### Picking a crystal from crystals that contain lead to match a set volume per atom

I search 11 crystals that contain lead for a volume per atom of 12.791 Å³, allowing 0.600 Å³. One candidate at a time, I compute the volume per atom with PBEsol in VASP 6.6.1. Known in advance is the mean atomic mass of each candidate, as follows.

```
candidate    structure  mean atomic mass (u)
Zr2ZnPbO6       P4/mmm                  55.1
BaTi2PbO6         Imm2                  53.6
PdPtPbSb          P3m1                 157.6
SrPbO2            Pma2                  81.7
Pb4Te3S           C2/m                 155.5
Ge3Pb2C3          P3m1                  83.5
Nb4Co4SnPb3      P-43m                 112.3
La2Sn5Pb          Pmmm                 134.8
Si5PbC6             Cm                  35.0
Hg2SnPbS4         Cmmm                 106.9
YPb2PS6          Fm-3m                  72.7
```

I choose using a trend from earlier results for crystals that contain lead: where the mean atomic mass is higher, the volume per atom is mostly larger as well.

I start with PdPtPbSb, whose volume per atom comes out as 20.961 Å³. To bring the value down I need a lower mean atomic mass, so I calculate Hg2SnPbS4 (106.9 u) and find 22.304 Å³. The result for Hg2SnPbS4 moved away from the target, against the rule of thumb. So the mean atomic mass is not all that counts, and I continue the search. To bring the value down I need a lower mean atomic mass, so I calculate Si5PbC6 (35.0 u) and find 11.453 Å³. Linear estimate: a mean atomic mass of about 43.9 u. Among the remaining crystals BaTi2PbO6 is closest, with 53.6 u, and I find 12.613 Å³. That matches the target of 12.791 Å³ within the tolerance, so I stop here.